We want to find the share of Si replaced by Sn at which Si5GeN8 (Pm) has a lattice parameter c of 7.749 Å, give or take 0.020 Å. The runs use PBEsol in the unnamed code. Keep in mind that calculations can be run only at 0, 20, 60, 80 and 100 %, so the answer has to be one of these settings.

A first run at 0 % yields 7.701 Å. Since the first run, at the very edge of the range, fell short of the target, the search could only move one way. The run at 60 % followed and returned 8.379 Å. The runs at 0 % and 60 % fall on either side of the target. We therefore run at 20 %, between them, and get 7.755 Å. With this result inside the tolerance, the search is complete. It took three runs in total. An interpolation between the runs suggests that exactly 7.749 Å lies at about 17.8 %.